**Screening crystals that contain tellurium for a given formation energy**

The aim is to find which of 13 crystals that contain tellurium has a formation energy of -1.30 eV/atom, within 0.05 eV/atom. The formation energy is calculated for one candidate at a time with r2SCAN in VASP 6.6.1.

Known values of mean atomic mass for each candidate are given in the table.

| candidate | structure | mean atomic mass (u) |
|---|---|---|
| Rb4TeS | R-3m | 83.6 |
| Pt2Te3Se | Pm | 142.0 |
| CdSnPbTe3 | P3m1 | 136.9 |
| Cd2HgTe3 | Pm | 134.7 |
| GeBiSbTe4 | C2/m | 130.5 |
| Au4TeSe5 | I4/m | 131.0 |
| Zn4TeSe2S | P3m1 | 72.4 |
| WTeO6 | Cmmm | 50.9 |
| SbAsTe2Se | Imm2 | 106.2 |
| Mg2TeS | P3m1 | 52.1 |
| In3AuSb2Te2 | P-4m2 | 130.0 |
| Ga2TeS | R-3m | 74.8 |
| Cd2TeSe | P-3m1 | 107.8 |

Among crystals that contain tellurium, a higher mean atomic mass has mostly gone together with a higher formation energy in earlier results, and the choice was made accordingly.

Starting with Cd2HgTe3, the calculated formation energy is -0.44 eV/atom. Because the result is too high, Ga2TeS is calculated next, as its mean atomic mass of 74.8 u is lower. It gives -0.26 eV/atom. The rule of thumb fails for Ga2TeS, whose result is further from the target. So the mean atomic mass is not the only relevant quantity. Since the value is too high, the next candidate should have a lower mean atomic mass. WTeO6 (50.9 u) is chosen and gives -1.62 eV/atom. From the last two results, a linear estimate gives roughly 56.5 u for the mean atomic mass. The candidate left that comes nearest is Mg2TeS (52.1 u). It gives -1.29 eV/atom. The search ends here, as this crystal fits the target. In total, four runs were made.